At which biaxial strain in the (001) plane does the density of ZrTi4N5 (Immm) reach 5.88 g/cm³, within 0.01 g/cm³? We answer this with PET-OMAD-S calculations in UPET. We can only run the calculation at -1, 0, +1 and +2 %. No other settings are available.

The first run, at −1 %, gives 6.04 g/cm³. So far the result is too high. Because stretching a crystal usually lowers its density, the next setting is +1 %. It gives 5.88 g/cm³. It is within the tolerance. So two runs were enough to reach the target.